I look among 9 crystals of space group R-3 for one with a volume per atom of 21.4 Å³, within 1.0 Å³. Each candidate is calculated separately with PBE+D3(BJ) in GPAW.

The following table gives the known mean atomic mass of every candidate.

```
candidate	mean atomic mass (u)
Hf2TiSe6	98
BiI3	147
ZnCdC2O6	30
CdSnS3	65
AsHS3	34
SbI3	126
HgSnS3	83
TiSn2Se6	84
SrSbSe3	89
```

To pick candidates, I rely on what earlier results show for crystals of space group R-3: those with a higher mean atomic mass mostly have a larger volume per atom.

I begin the search with Hf2TiSe6 and obtain 23.0 Å³.

This is too high, so I take a crystal with a lower mean atomic mass next: SrSbSe3, whose mean atomic mass is 89 u. It gives 31.5 Å³.

The rule of thumb fails for SrSbSe3, whose result moved away from the target. Clearly mean atomic mass does not decide everything. I continue. Since the value is too high, I move to CdSnS3, whose mean atomic mass is lower at 65 u. The result is 21.9 Å³.

That fits 21.4 Å³ within the tolerance, and the search ends after three runs.